Which of these 14 crystals of space group R32 that contain oxygen reaches an elastic constant C11 of 267.95 GPa, within 7.00 GPa? We find out by running MACE-MPA-0 in MACE on one candidate after another.

The table lists the volume per atom of each candidate, as known from earlier calculations.

| candidate | volume per atom (Å³) |
|---|---|
| ScGa3B4O12 | 9.641 |
| BaSc2B2O7 | 18.141 |
| Sc2AlBiO6 | 12.677 |
| NdAl2BO6 | 10.070 |
| VAlO3 | 9.637 |
| YInO3 | 14.201 |
| LiCuOs2O6 | 10.252 |
| LaCr2BO6 | 11.104 |
| PbGeO3 | 13.333 |
| GaInO3 | 11.550 |
| ScInO3 | 12.647 |
| ZrCdO3 | 13.909 |
| AlGaO3 | 9.334 |
| CrBiO3 | 13.433 |

For crystals of space group R32 that contain oxygen, earlier results suggest a simple rule: a larger volume per atom mostly means a lower elastic constant C11. We follow it here. The first candidate, LiCuOs2O6, comes out at 333.83 GPa. That is too high, so next we take a crystal with a larger volume per atom: ScInO3, whose volume per atom is 12.647 Å³. It gives 270.07 GPa. Close enough to 267.95 GPa. This crystal is the one we were after.